The task is to find the biaxial strain in the (0001) plane at which the density of ReSnSe4 (P-6m2) reaches 7.51 g/cm³, to within 0.01 g/cm³. Calculations with rev-vdW-DF2 in VASP 6.6.1 are used to answer it. Calculations can only be run at the following settings: -0.8, 0, +0.8 and +1.6 %.

The first run, at 0 %, gives 7.48 g/cm³. Because stretching a crystal usually lowers its density, a value that is too low points towards −0.8 %. That setting is run next and yields 7.55 g/cm³. No available setting is acceptable. The results for −0.8 % and 0 %, adjacent in the range, lie either side of the target of 7.51 g/cm³ but both outside tolerance. 0 % gives the nearer value, 7.48 g/cm³, and linear interpolation suggests about −0.34 %.